For Y2Sc3N5 (C2/m), which biaxial strain in the (001) plane gives a density of 4.89 g/cm³, to within 0.01 g/cm³? Calculations with PET-MAD-S 1.6, run in UPET 0.3.1, will tell us. Calculations are possible at -1.5, -0.75, 0, +0.75 and +1.5 %, but not at any setting in between.

The first calculation is made at +0.75 % and gives 4.95 g/cm³.

The current value is too high, and stretching a crystal usually lowers its density. This points towards +1.5 %, where the result is 4.89 g/cm³.

The target of 4.89 g/cm³ is met within the tolerance, and the search ends here.